Selection among crystals that contain tin by formation energy

The aim is to find, among 9 crystals that contain tin, a crystal whose formation energy equals -2.666 eV/atom to within 0.100 eV/atom. Candidates are evaluated successively by vdW-DF-C09 calculations with SIESTA.

Earlier calculations provide the volume per atom for every candidate, as summarised in the following table.

```
candidate,structure,volume per atom (Å³)
MoSnTe4,P3m1,27.6
Si4Ge4Sn3Pb,P1,26.4
Sn3C,P3m1,23.8
SrHf2SnO6,P4/mmm,13.9
Si3Ge2Sn2C3,P3m1,16.5
SrTi2SnO6,P4/mmm,11.9
BaNb2SnO6,P4/mmm,13.4
SrZr2SnO6,P4/mmm,14.2
SrNb2SnO6,P4/mmm,13.1
```

The choice of the next candidate is informed by earlier results for crystals that contain tin, in which the formation energy tends to be higher where the volume per atom is larger. Calculation of the formation energy of MoSnTe4, the first candidate, gives -0.002 eV/atom. The value lies above the target. The next candidate, Si3Ge2Sn2C3, has a smaller volume per atom of 16.5 Å³ and gives 0.272 eV/atom. The result for Si3Ge2Sn2C3 moved away from the target, contrary to the rule of thumb, indicating that the volume per atom is not the only factor. The search continues. With the result too high, SrTi2SnO6 is selected for its smaller volume per atom (11.9 Å³). Its calculated value is -3.077 eV/atom. Drawing a straight line through the last two points, the target corresponds to a volume per atom near 12.5 Å³. Of those left, SrNb2SnO6 is closest at 13.1 Å³, and its result is -2.702 eV/atom. This crystal is therefore the one sought, and the search ends after four runs.